This search targets a mean nearest-neighbour distance of 2.528 Å, within 0.002 Å, for Zr2ZnAl2Ni (C2/m). The variable is the biaxial strain in the (001) plane, and PBEsol calculations in VASP 6.6.1 supply each value. Runs are available at -3, -2, -1 and 0 % and at no other settings.

The first run, at 0 %, gives 2.555 Å. The current result is too high, and stretching a crystal usually moves its atoms apart. The next run therefore uses -2 % and yields 2.529 Å. With this result inside the tolerance, the search concludes.